Biaxial strain in the (111) plane and the mean nearest-neighbour distance of Ge (diamond)

Calculations with PET-OMAD-S in UPET were run to find the biaxial strain in the (111) plane that brings the mean nearest-neighbour distance of Ge (diamond) to 2.4436 Å, within 0.0008 Å. Calculations can only be run at -0.75, 0, +0.75 and +1.5 %.

At +0.75 %, the first run gives 2.4573 Å.

So far the value is too high. Since stretching a crystal usually moves its atoms apart, the next setting lies on the side that corrects this, and −0.75 % gives 2.4441 Å. Since the result falls within the tolerance of the target, the search ends.